Here 12 crystals that contain indium are searched for a mean nearest-neighbour distance of 2.86 Å, within 0.04 Å, with one candidate at a time calculated by PBEsol in Quantum ESPRESSO.

The table below lists the mean atomic mass, already known, for each candidate.

<table>
<tr><th>candidate</th><th>structure</th><th>mean atomic mass (u)</th></tr>
<tr><td>Ga2In4As5N</td><td>C2</td><td>82</td></tr>
<tr><td>In2CuAg9Sn4</td><td>Cm</td><td>109</td></tr>
<tr><td>InAg3</td><td>Cu3Au type</td><td>110</td></tr>
<tr><td>Ga3InAs4</td><td>P3m1</td><td>78</td></tr>
<tr><td>Ba2In2O5</td><td>Pmm2</td><td>65</td></tr>
<tr><td>Al2GaIn5P8</td><td>Fmm2</td><td>59</td></tr>
<tr><td>ZnIn2SiO6</td><td>P4/mmm</td><td>42</td></tr>
<tr><td>AlGa2InP4</td><td>Amm2</td><td>51</td></tr>
<tr><td>InW3</td><td>Fm-3m</td><td>167</td></tr>
<tr><td>InB2N3</td><td>Cmc2_1</td><td>30</td></tr>
<tr><td>In3AsP2</td><td>Cm</td><td>80</td></tr>
<tr><td>InCdPS</td><td>R3m</td><td>73</td></tr>
</table>

Earlier results for crystals that contain indium show that those with a higher mean atomic mass mostly have a larger mean nearest-neighbour distance, which guides the choice among these candidates. First comes InAg3, with a mean nearest-neighbour distance of 2.93 Å. Since the result is too high, the next candidate has a lower mean atomic mass. This is Ga2In4As5N, at 82 u, and it gives 2.37 Å. On a straight line through the two latest results, the target lies near a mean atomic mass of 106 u. Among the remaining candidates, In2CuAg9Sn4 (109 u) is closest and yields 2.85 Å. Since this is within the tolerance of the target value, this crystal is the one that was looked for, found after three runs.